### Which pressure gives the target density in ZrHfGe2O8 (I-4)

Runs in CP2K with PBE are used to find the pressure at which the density of ZrHfGe2O8 (I-4) comes to 7.299 g/cm³, to within 0.030 g/cm³. The available settings are 0, 2.5, 5 and 10 GPa, and no others.

The first run, at 10 GPa, gives 7.380 g/cm³. 5 GPa is tried next because the value so far is too high and pressure raises the density. The result is 7.227 g/cm³. Closest result: 5 GPa, at 7.227 g/cm³. It is still outside the tolerance. The target of 7.299 g/cm³ falls between the results for the neighbouring settings 5 GPa and 10 GPa, and a straight line between them reaches it at about 7.4 GPa. No setting fits.